The mean nearest-neighbour distance of crystals of space group F-43m that contain tin: a screening study

We search 13 crystals of space group F-43m that contain tin for a crystal whose mean nearest-neighbour distance is 2.9749 Å to within 0.0300 Å. Each candidate is calculated separately with PET-OMat-S, using UPET 0.3.1.

Each candidate is listed with its mean atomic mass, which is known beforehand.

```
candidate   mean atomic mass (u)
Zr5SnN8                    49.06
Ni2AuSn                   108.27
LiMgPdSn                   64.09
Li2AgSn                    60.12
MnGaNiSn                   75.52
SrEuHfSnO6                 63.28
MnFeCoSn                   72.11
Ni2AgSn                    85.99
LiAgAuSn                  107.62
LiCdAuSn                  108.76
Mg2CdSn                    69.93
BaNaSnBiO6                 58.40
InAuPdSn                  134.23
```

Among crystals of space group F-43m that contain tin, a higher mean atomic mass has mostly gone with a larger mean nearest-neighbour distance in earlier results. This guides which candidate to try next.

Starting with LiAgAuSn, we obtain 2.8851 Å.

The value is too low. LiCdAuSn, whose mean atomic mass is higher at 108.76 u, comes next and gives 2.9577 Å.

This matches the target of 2.9749 Å within the tolerance, so this crystal is the one we were looking for, found after two runs.